Our task is to find the share of C replaced by Ge that brings the volume per atom of C (diamond) to 19.63 Å³, within 0.90 Å³. Each trial is a calculation with PET-OMAD-S, run in UPET. The available settings are limited to 0, 25, 50, 87.5 and 100 %. Other settings cannot be computed.

The search begins at 0 %, and this run gives 5.61 Å³. The opening run, at one extreme of the settings, fell short of the target. Because of this, only settings on one side are left. We try 50 % next and obtain 11.89 Å³. The direction was right and the step too short. A run further on, at 100 %, gives 22.80 Å³. A straight line through the last two runs reaches the target at about 85 %. The nearest available setting is 87.5 %, which gives 19.63 Å³. That value is near enough to the target, so we stop after four runs.